Among 10 crystals that contain aluminium, one with a Young's modulus of 262 GPa, within 7 GPa, is sought. Candidates are calculated one at a time with PET-OMAD-S+D3(BJ) in UPET. The volume per atom of each candidate, known from earlier calculations, is listed below.

| candidate | volume per atom (Å³) |
|---|---|
| Al4GaInN6 (R3) | 11.17 |
| AlGa5N6 (Cm) | 11.04 |
| ScAl2GaN4 (P-42m) | 11.38 |
| ScAl3N4 (Pm-3m) | 8.98 |
| ScAl3In4N8 (Pm) | 13.11 |
| AlInAsP (Pmm2) | 23.36 |
| Al4SbAs3 (R3m) | 23.62 |
| Al4Ga3As6N (R3m) | 20.33 |
| Al3InAs2N2 (C2) | 16.24 |
| Al2BSbAs2 (I-4m2) | 20.76 |

Since earlier results for crystals that contain aluminium mostly pair a larger volume per atom with a lower Young's modulus, the search is steered accordingly.

The search starts with ScAl3In4N8, which gives 160 GPa. This result is too low, so a crystal with a smaller volume per atom is taken next: ScAl3N4, with a volume per atom of 8.98 Å³. It gives 470 GPa. Drawn through the last two results, a straight line meets the target at a volume per atom of about 11.75 Å³. Nearest among those left is ScAl2GaN4, at 11.38 Å³. It yields 196 GPa. A linear estimate from the last two results places the target near a volume per atom of 10.80 Å³. The closest remaining candidate is AlGa5N6 (11.04 Å³), which gives 262 GPa. This is the crystal in question, and no further candidates need be examined.